Target: a change in volume per atom of −0.4 %, within 0.1 %, among 10 point defects in crystals that contain selenium. Candidates are computed in turn with r2SCAN+D3(BJ) in VASP 6.6.1.

The distance to the site's neighbours of every candidate is known from earlier calculations and listed below.

| candidate | crystal structure | defect | mean distance to neighbours (Å) |
|---|---|---|---|
| GaIn3Se2S2 | Pm | 25% Br | 2.8558 |
| Ta3MoSe8 | Cm | 6.25% P | 2.4322 |
| Hf3SeS5 | P3m1 | Sc-doped, cell of 36 atoms | 2.6195 |
| PtTeSe | P-3m1 | 12.5% Bi | 2.7310 |
| NbWMo2Se8 | Pmm2 | As-doped, cell of 24 atoms | 2.5518 |
| MoSe2 | P6_3/mmc | 12.5% Au | 2.6624 |
| GeSnSe4 | P2/m | P-doped, cell of 24 atoms | 2.4918 |
| Hf2TiTe2Se4 | P3m1 | 25% Br | 2.7641 |
| NbMo3Se8 | P-6m2 | P-doped, cell of 36 atoms | 2.3983 |
| GaTlTeSe | R3m | Bi-doped, cell of 28 atoms | 2.6999 |

For point defects in crystals that contain selenium, earlier results suggest that the change in volume per atom is mostly larger where the distance to the site's neighbours is larger, so the choice follows the distance to the site's neighbours. Starting with PtTeSe with 12.5% Bi, the calculated change in volume per atom is 0.3 %. To come down, the next choice is MoSe2 with 12.5% Au, whose distance to the site's neighbours of 2.6624 Å is smaller. It gives 1.9 %. Against the rule of thumb, MoSe2 with 12.5% Au lands further from the target. The distance to the site's neighbours alone does not decide the result, and the search continues. To come down, the next choice is Ta3MoSe8 with 6.25% P, whose distance to the site's neighbours of 2.4322 Å is smaller. It gives −0.4 %. This crystal fits the target, so the search stops here.